Which of 11 crystals that contain indium has a band gap of 2.86 eV, within 0.06 eV? To find out, the band gap is calculated with HSE06@PBE in GPAW 26.7.0 for one candidate at a time. Before these calculations, all structures were relaxed with PBEsol. Each candidate's mean atomic mass is known beforehand and appears in the table below.

```
candidate    structure  mean atomic mass (u)
Na2InAgF6        Fm-3m                 38.27
In4GeO8           C2/m                 50.76
LuAl2InO6           R3                 43.97
InSbO4          P3_121                 50.10
InTlBrCl          P4mm                108.64
Al6GaInAs8        Imm2                 59.11
AlIn2AsP2         Imm2                 65.58
In3AsO6             R3                 51.54
In2O3             Ia-3                 55.53
Rb2GaInSe4       I-42m                 83.92
In2Sb2Te3S3         Cm                 95.21
```

Among crystals that contain indium, a higher mean atomic mass has mostly gone together with a smaller band gap in earlier results, and the search makes use of this.

We begin with LuAl2InO6, which gives 4.78 eV. Since the value exceeds the target, the search moves to Rb2GaInSe4, whose mean atomic mass of 83.92 u is higher. Its result is 2.86 eV. Here the target of 2.86 eV is met, and the crystal in question has been found after two runs.